Finding a crystal with a chosen volume per atom among crystals that contain cadmium

Which of 13 crystals that contain cadmium has a volume per atom of 27.275 Å³, within 0.700 Å³? To find out, we calculate the volume per atom of one candidate after another with PBEsol in CP2K 2026.2. For all candidates, the mean atomic mass is known in advance. The values are as follows.

| candidate | structure | mean atomic mass (u) |
|---|---|---|
| CaY4CdSe8 | F-43m | 81.42 |
| HfCdCuSnO6 | R3 | 56.91 |
| CdTeO4 | Pmn2_1 | 50.67 |
| ZnCdSeS | R3m | 72.21 |
| CsCdBrCl2 | P4/mmm | 79.22 |
| CdS | P6_3mc | 72.23 |
| NaCdO2 | R-3m | 41.85 |
| Cd2SeS | P4/mmm | 83.96 |
| Cd3SeO2 | P-3m1 | 74.70 |
| CdO | wurtzite | 64.20 |
| CdHg2S3 | I-4m2 | 101.63 |
| ZnCdSn2O6 | R3 | 51.12 |
| CdHg2Te3 | C222 | 149.40 |

The choice of candidates is guided by earlier results for crystals that contain cadmium, in which a higher mean atomic mass mostly came with a larger volume per atom. We start with CdO, which gives 16.483 Å³. This is too low, so a crystal with a higher mean atomic mass is next: Cd2SeS (P4/mmm), whose mean atomic mass is 83.96 u. It gives 21.312 Å³. Following a straight line through the last two results, the target should lie near a mean atomic mass of 108.36 u. The closest remaining candidate, CdHg2S3 at 101.63 u, gives 25.689 Å³. The result lies below the target. We therefore move to a higher mean atomic mass and calculate CdHg2Te3 (149.40 u), which yields 35.398 Å³. The search ends here without a match. Based on the results so far and the rule that guided the search, the wanted crystal should have a mean atomic mass between 101.63 u and 149.40 u, but none of the untried candidates falls in that range. The closest result came from CdHg2S3, at 25.689 Å³.